# In5Sb3As2 (R3m): setting the lattice parameter c by changing the pressure

This search looks for the pressure at which the lattice parameter c of In5Sb3As2 (R3m) comes to 54.938 Å, within 0.040 Å. Each run uses PBEsol in SIESTA 5.4.2. Only the values 0, 0.5, 1 and 2 GPa can be sampled in the calculations.

The search begins at 0 GPa, which gives 55.229 Å.

The last value was too high. It is known that pressure usually shortens the lattice parameters. This points to 1 GPa as the next setting. The run gave 54.871 Å.

The results at 0 GPa and 1 GPa bracket the target. A run at 0.5 GPa, between them, gives 55.051 Å.

The search stops here with no result within the tolerance. The neighbouring settings 0.5 GPa and 1 GPa bracket the target of 54.938 Å. The closer one is 1 GPa, at 54.871 Å. A linear estimate between them puts the target at about 0.81 GPa.